Sought: a crystal, out of 11 crystals that contain indium, whose maximum zone-centre phonon frequency without LO shift is within 20.0 cm⁻¹ of 187.1 cm⁻¹. Method: PBEsol. Program: Quantum ESPRESSO. One candidate per run. Values of the mean nearest-neighbour distance from earlier calculations are given for each candidate in the table below.

| candidate | mean nearest-neighbour distance (Å) |
|---|---|
| InCdPS (R3m) | 2.52 |
| ScAlIn2N4 (R3m) | 2.21 |
| In2CdSe4 (P-42m) | 2.61 |
| Sc2Ga3InN6 (P-3m1) | 2.17 |
| GaIn2N3 (Immm) | 2.20 |
| In7As6P (R3m) | 2.62 |
| YSc2InN4 (I4/mmm) | 2.30 |
| AlInCu2O4 (C2/m) | 1.88 |
| Zn3In (Cu3Au type) | 2.87 |
| ScAl2InN4 (P4mm) | 2.02 |
| ZrInCu2 (Heusler) | 2.74 |

Trend for crystals that contain indium from earlier results: larger mean nearest-neighbour distance, mostly lower maximum zone-centre phonon frequency without LO shift. The search follows this trend.

1. Starting with In2CdSe4 gives 210.0 cm⁻¹.
2. Above target, so the next choice is ZrInCu2, with a larger mean nearest-neighbour distance of 2.74 Å. It yields 193.4 cm⁻¹.

This is within the tolerance of the target, so this crystal is the one sought.